**Selecting a crystal by minimum direct gap among crystals of space group I-4m2**

Question: which of the 12 crystals of space group I-4m2 has a minimum direct gap of 0.5 eV, within 0.1 eV? The minimum direct gap is calculated with LDA in SIESTA 5.4.2, one candidate at a time. All structures were first relaxed with r2SCAN. Candidates and their known mean atomic mass:

| candidate | mean atomic mass (u) |
|---|---|
| TiSnO4 | 38.4 |
| SiGe5 | 65.2 |
| Sc2SnTe4 | 102.7 |
| KScAg4O4 | 58.0 |
| Al2GaSbAs2 | 65.9 |
| Sc3Si2N3O4 | 24.8 |
| ZnCd2Se3 | 87.9 |
| Cd5Se2S3 | 81.6 |
| Al2GaAs2P | 50.8 |
| TiSiO4 | 23.3 |
| TiGeO4 | 30.7 |
| ZrTiO4 | 33.8 |

Trend for crystals of space group I-4m2 from earlier results: higher mean atomic mass, mostly smaller minimum direct gap. The candidates are chosen accordingly.

1. Run 1, Al2GaAs2P: 1.4 eV.
2. The result exceeds the target. Next: Cd5Se2S3, whose mean atomic mass is higher (81.6 u). Result: 0.7 eV.
3. The last two results, joined by a straight line, place the target near a mean atomic mass of 90.4 u. ZnCd2Se3, with 87.9 u, comes nearest and gives 0.5 eV.

The result matches the target 0.5 eV, so this is the crystal looked for. The search stops after three runs.